Our goal is to find, among 13 crystals of space group P-4m2, a crystal with a band gap of 4.148 eV, to within 0.200 eV. The band gap is calculated with PBE in SIESTA, one candidate at a time. The crystal structures were relaxed beforehand with LDA, and these calculations start from those structures.

The table below gives the mean atomic mass of each candidate, which we know in advance.

| candidate | mean atomic mass (u) |
|---|---|
| Co3Ni3Pt2 | 92.9 |
| ScTaO4 | 48.3 |
| LaTaO4 | 64.0 |
| ScNbO4 | 33.6 |
| Hf4TiSi2SnO16 | 49.7 |
| La2Mn3AuSi4 | 75.2 |
| ZrHf4TiSi2O16 | 48.6 |
| Hf4TiWSi2O16 | 52.4 |
| TaAlO4 | 45.3 |
| La2Ti3AuSi4 | 73.1 |
| Hf4TiSi2GeO16 | 47.8 |
| La2Co3AuSi4 | 76.4 |
| TiTaO4 | 48.8 |

For crystals of space group P-4m2, earlier results suggest that a higher mean atomic mass mostly goes with a smaller band gap. That tells us which candidate to try.

We start with Hf4TiSi2SnO16, and its band gap comes out as 3.878 eV.

This is below the target. The next crystal is Hf4TiSi2GeO16, whose mean atomic mass of 47.8 u is lower. It gives 4.209 eV.

This is the crystal we were looking for, so the search ends here.